### Crystals of space group P-62m: screening by mean nearest-neighbour distance

The question considered here is which of 12 crystals of space group P-62m has a mean nearest-neighbour distance of 2.69 Å, within 0.03 Å. The mean nearest-neighbour distance is calculated for one candidate at a time with PBEsol in VASP.

The following table gives the mean atomic mass of every candidate, which is available beforehand:

```
candidate    mean atomic mass (u)
HfTiSi                      84.81
TiTaNbN3                    60.62
La2Zn6Ge3                   80.73
Y3MnO6                      41.77
ZrHfAl2Ni2                  73.51
AlFe6Ge2                    56.37
Mn2P                        46.95
PtRu2                      132.41
Hf3Fe3Ge2Pb                117.27
Mg4AsCl5                    34.94
Ca3Ag3AsP2                  64.52
InPd5                      107.82
```

Among crystals of space group P-62m, a higher mean atomic mass has generally gone together with a larger mean nearest-neighbour distance in earlier results, and the search makes use of this.

1. The first calculation concerns TiTaNbN3, and the result is 2.06 Å.
2. The value lies below the target. The search therefore turns to Hf3Fe3Ge2Pb, whose mean atomic mass of 117.27 u is higher, and obtains 2.53 Å.
3. As the result falls short of the target, the next candidate should have a higher mean atomic mass. PtRu2, with 132.41 u, gives 2.67 Å.

Since this result is within the tolerance, the crystal in question is the one looked for.